Biaxial strain in the (11-20) plane required for a target strain normal to the plane in Sc3GaO6 (R3)

Calculations with PET-MAD-S 1.6, carried out in UPET 0.3.1, were used to determine the biaxial strain in the (11-20) plane at which the strain normal to the plane of Sc3GaO6 (R3) equals 1.35 % within 0.30 %. Results exist for the settings -3, -1.5, +1.5 and +3 % only. Intermediate settings were not computed.

Starting at +3 %, the value obtained is -2.69 %. As a crystal that is stretched in a plane usually gets thinner across it, and the value obtained so far was too low, the search continued with -1.5 %. The result was 1.27 %. The search therefore ends, having required two runs in total.